Which of 12 crystals of space group R3m has an effective electron mass of 0.157 mₑ, within 0.030 mₑ? The effective electron mass is calculated with r2SCAN+rVV10 in VASP 6.6.1, one candidate at a time. The structures used here were relaxed with PBE+D3(BJ) in advance. Known minimum direct gap of the candidates, from earlier calculations, is listed below.

| candidate | minimum direct gap (eV) |
|---|---|
| Sb2Te2S | 0.52 |
| ScInTeSe2 | 1.55 |
| InBi2SbSe6 | 0.46 |
| ScAsTeSe2 | 0.88 |
| Sb2TeSeS | 0.63 |
| ZrHfI2N2 | 2.28 |
| YSb3Te6 | 0.36 |
| ZnSiN2 | 1.05 |
| GeSnP2 | 1.24 |
| ScBiTeSe2 | 1.27 |
| Cd2PI | 0.41 |
| InSbTeSe2 | 1.10 |

The choice is guided by earlier results for crystals of space group R3m: where the minimum direct gap is larger, the effective electron mass is mostly larger as well.

For ZnSiN2, the first candidate, the result is 0.244 mₑ. Above the target. A smaller minimum direct gap is tried with Sb2TeSeS (0.63 eV), which gives 0.129 mₑ. This is the crystal that was sought, and the search ends.